# Crystals that contain manganese screened for a wanted degree of spin polarisation near the Fermi level

This section identifies which of 10 crystals that contain manganese has a degree of spin polarisation near the Fermi level of 40.4 %, within 3.0 %. We calculated candidates one by one with PBE in the unnamed code.

Earlier calculations provide the mean nearest-neighbour distance for all candidates. The table lists them.

| candidate | structure | mean nearest-neighbour distance (Å) |
|---|---|---|
| Ba2MnSnO6 | P4/mmm | 2.1558 |
| TiNbMn2O6 | R3 | 1.9833 |
| TaMn | Cmmm | 2.5686 |
| MnCoO3 | R3c | 1.9321 |
| MnW | R-3m | 2.6502 |
| Mn5Al2Ga3 | C2/m | 2.6274 |
| MnB | Cmcm | 1.9872 |
| Mn3Co3SbAsP | P-6 | 2.3408 |
| NbMn | Cmmm | 2.5829 |
| Ba2HfMnO6 | P4/mmm | 2.1576 |

The choice of candidates followed a trend from earlier results for crystals that contain manganese. In these, the degree of spin polarisation near the Fermi level mostly falls as the mean nearest-neighbour distance rises.

The first candidate is Mn3Co3SbAsP. Its degree of spin polarisation near the Fermi level is 59.0 %.

The result exceeds the target. TaMn, with its larger mean nearest-neighbour distance of 2.5686 Å, gives 39.6 %.

The result is within the tolerance, so the search ends with this crystal after two runs.